Goal: find which of 14 crystals of four elements has a formation energy of −2.310 eV/atom, within 0.090 eV/atom. The formation energy is calculated for one candidate at a time with PBE in VASP.

Known mean nearest-neighbour distance of the candidates, taken from earlier calculations:

```
candidate,structure,mean nearest-neighbour distance (Å)
Al3InSb2As2,Pmm2,2.584
GdCo2GeSn,I4mm,2.522
MgZn3HgSe5,R3m,2.516
CuAgGeTe3,Cm,2.625
Ti8Al2C3N3,P3m1,2.200
NaVP2S7,C2,2.161
Li2Y2MgSn,P-6m2,2.945
KAgH2O2,Amm2,1.517
Hf2TiC2N,P3m1,2.238
LaAl2BO6,R32,1.715
LiTa2CuO6,R3,1.972
AlGa2As2P,I-4m2,2.440
Li2MgSb2O7,I4/mmm,2.036
ZrSi2SnO8,Cm,1.708
```

In crystals of four elements, mean nearest-neighbour distance is a useful guide, since earlier results mostly pair a larger mean nearest-neighbour distance with a higher formation energy.

1. A first calculation for Li2MgSb2O7 gives −1.664 eV/atom.
2. Since the value is too high, LaAl2BO6 is tried next for its smaller mean nearest-neighbour distance of 1.715 Å. It gives −2.584 eV/atom.
3. Since the value is too low, LiTa2CuO6 is tried next for its larger mean nearest-neighbour distance of 1.972 Å. It gives −2.372 eV/atom.

Found after three runs: this crystal is within the tolerance of the target value.